The goal is a volume per atom of 11.653 Å³ for MgVCu2O4 (P-6m2), within 0.008 Å³. We vary the biaxial strain in the (0001) plane and calculate with PBE in VASP. Calculations are available only at -1.5, -1, -0.5 and 0 %.

The search begins at 0 %, with a result of 11.707 Å³. The value so far is too high. Since stretching a crystal usually gives it more volume, the next run uses -0.5 %. It gives 11.655 Å³. The target is reached within the tolerance. In total, two runs were made.